**Search among crystals that contain nitrogen for a crystal with a specified minimum direct gap**

We searched 12 crystals that contain nitrogen for a crystal whose minimum direct gap equals 4.14 eV to within 0.10 eV, calculating one candidate at a time with PBEsol+D3 in SIESTA. Prior to these calculations, the structures were relaxed with PBEsol.

The following table gives the mean atomic mass of each candidate, which was available beforehand.

| candidate | mean atomic mass (u) |
|---|---|
| GaAlN2 (P-4m2) | 31 |
| MgZnSi2N4 (P2_1) | 25 |
| Al2GaInN4 (R3m) | 37 |
| AlB2N3 (I-4m2) | 15 |
| MgSiN2 (Pna2_1) | 20 |
| Si3N4 (P31c) | 20 |
| AlGa2N3 (P3m1) | 35 |
| GaN (zinc blende) | 42 |
| LiPN2 (I-42d) | 16 |
| InAlN2 (Pm) | 42 |
| Al2GaN3 (Cm) | 28 |
| InAlN2 (P2/m) | 42 |

For crystals that contain nitrogen, previous results indicated that a higher mean atomic mass was mostly accompanied by a smaller minimum direct gap. This trend was used to choose the next candidate. The search began with Al2GaN3, which gave 3.38 eV. The value was below the target. A crystal with a lower mean atomic mass, MgSiN2 at 20 u, was calculated next and yielded 4.57 eV. From the last two results, a straight line indicated a mean atomic mass of about 23 u. Of the crystals not yet calculated, MgZnSi2N4 (25 u) was closest and gave 4.13 eV. With this result, the crystal that was looked for had been found.